# Screening sheets that contain antimony by ionisation energy

Which of 14 sheets that contain antimony has an ionisation energy of 6.755 eV, within 0.080 eV? We calculate the ionisation energy for one candidate at a time, with PBE+D3(BJ) in GPAW. The table below shows the band gap for each candidate, taken from earlier calculations.

| candidate | form | band gap (eV) |
|---|---|---|
| SbBr3 | 2 layers | 2.36 |
| SbAsI6 | single layer | 2.06 |
| BiSb3Te5Se | 2 layers | 0.36 |
| Sb2Te3 | turned 180°, Te over Te | 0.54 |
| NaSbTeSe | single layer | 0.45 |
| Bi2Sb4Te7Se2 | single layer | 0.63 |
| InSb2Se4Br | 2 layers | 1.16 |
| Sb4Se5S | 2 layers | 0.85 |
| BiSb5Te6Se3 | 2 layers | 0.39 |
| Bi2Sb4Te6Se3 | single layer | 0.76 |
| SbBrO | 2 layers | 1.61 |
| BiSbBr6 | single layer | 2.57 |
| YSbI6 | single layer | 2.76 |
| Sb4Te5Se | 2 layers | 0.33 |

For sheets that contain antimony, earlier results link the two properties: when the band gap is larger, the ionisation energy is mostly higher. We choose candidates with this in mind. We start with Sb4Te5Se. The result is 4.668 eV. We need a higher value, so we move to a larger band gap. BiSbBr6 has 2.57 eV and gives 6.764 eV. This is the crystal we are looking for, so the search ends.